### Finding the biaxial strain in the (001) plane that sets the volume per atom of TiFe (CsCl type)

At what biaxial strain in the (001) plane does the volume per atom of TiFe (CsCl type) reach 13.60 Å³, to within 0.03 Å³? We answer this with calculations using PET-OMat-S in UPET. The calculations can be carried out only at the following settings: 0, +1.2, +2.4 and +3.6 %.

Starting at 0 %, the result is 12.88 Å³. As the current value is too low and stretching a crystal usually gives it more volume, the search moves to +2.4 %. This gives 13.34 Å³.

A straight line through the last two runs reaches the target at about +3.8 %. The nearest available setting is +3.6 %, which gives 13.58 Å³. The value is now close enough to 13.60 Å³, and no further runs are needed.

Below, the runs just described are set out in the order in which they were carried out.

| strain (%) | volume per atom (Å³) |
|---|---|
| 0 | 12.88 |
| 2.4 | 13.34 |
| 3.6 | 13.58 |